For CoNiSi2 (P4/mmm), the question is which biaxial strain in the (100) plane gives a Fermi velocity of 4.09 ×10⁵ m/s, within 0.01 ×10⁵ m/s. Calculations with LDA, run in GPAW, are used to answer it. For this question, results exist at -3.6, -2.4, -1.2 and 0 % only.

A first calculation at 0 % yields 4.11 ×10⁵ m/s. The search began at one boundary of the settings, where the value proved too high. Moving to the only side left, it tries -1.2 % and finds 4.09 ×10⁵ m/s. That result is close enough to the target of 4.09 ×10⁵ m/s, and no further runs are needed.